Share of Al replaced by Ga and the refractive index at 193 nm of Al4C3 (R-3m)

The task is to find the share of Al replaced by Ga that brings the refractive index at 193 nm of Al4C3 (R-3m) to 2.835. A deviation of up to 0.030 is accepted. We use r2SCAN (shifted to the HSE06 gap) in VASP 6.6.1. The available settings are 0, 25, 62.5, 87.5 and 100 %. No others can be used.

First, a run at 100 %. It gives 2.544. The search started from an extreme setting. That run gave a value that was too low. All remaining settings therefore lie on one side. The next choice was 87.5 %, which gave 2.564. The last step went the right way but not far enough. So the next run is at 25 %, further on. It gives 2.764. A linear estimate from the last two runs points to about 3 %. We run the closest setting, 0 %, and get 2.916. The search stops here with no match. The results for 0 % and 25 % enclose the target of 2.835, but neither is close enough. Of the two, 25 % is closer, with 2.764. A linear estimate puts the target at about 13 %.